The target is a transverse strain of 0.5 % for In3Cu4Sn (Pmm2), with an accepted deviation of 0.1 %. The required strain along [001] under uniaxial stress is found from a series of PBE calculations in GPAW 26.7.0. Only the settings -2.4, -1.2, +1.2 and +2.4 % are available for runs.

The first run is made at +1.2 % and gives -0.4 %.

Because a crystal that is stretched in one direction usually shrinks across it and the current value is too low, -2.4 % is chosen for the next run. It yields 1.0 %.

From a linear estimate based on the last two results, the target is expected near -1.1 %. The closest setting that can be used is -1.2 %, where 0.5 % is obtained.

This is within the tolerance around the target of 0.5 %, and the search is ended after three runs.

The runs are summarized in the following table in chronological order.

| strain (%) | transverse strain (%) |
|---|---|
| 1.2 | -0.4 |
| -2.4 | 1.0 |
| -1.2 | 0.5 |